Among 14 crystals of two elements, one with a mean nearest-neighbour distance of 2.2613 Å, within 0.0400 Å, is sought. Calculations with r2SCAN in VASP 6.6.1 are run one candidate at a time. The mean atomic mass is known for all candidates. It is listed below.

| candidate | mean atomic mass (u) |
|---|---|
| TiSi (Pnma) | 37.98 |
| Ti3N2 (R-3c) | 34.32 |
| BeO (zinc blende) | 12.51 |
| AlP (P6_3/mmc) | 28.98 |
| TaCu5 (P6_322) | 83.11 |
| ScB2 (P6/mmm) | 22.19 |
| TiO2 (P4_2/mnm) | 26.62 |
| Y2O3 (Ia-3) | 45.16 |
| Al2Mo (antifluorite) | 49.97 |
| IrPb (CsCl type) | 199.71 |
| ZrSi2 (Cmcm) | 49.13 |
| CaC2 (R-3m) | 21.37 |
| Ag2Se (P2_12_12_1) | 98.24 |
| Ru9Mo (P-6m2) | 100.56 |

We choose candidates using a trend in earlier results for crystals of two elements. In these, the mean nearest-neighbour distance is mostly larger when the mean atomic mass is higher.

We start with Al2Mo, which gives 2.6364 Å. Too high. A crystal with a lower mean atomic mass is next. BeO has 12.51 u and gives 1.6460 Å. A straight line through the last two results puts the target at a mean atomic mass of about 35.78 u. Of the candidates left, Ti3N2 comes nearest, with 34.32 u. It gives 2.0691 Å. The last two results, on a straight line, put the target near 44.23 u in mean atomic mass. The nearest remaining candidate, Y2O3 (45.16 u), gives 2.2514 Å. The result is close enough to the target of 2.2613 Å. This crystal is the answer, found after four runs.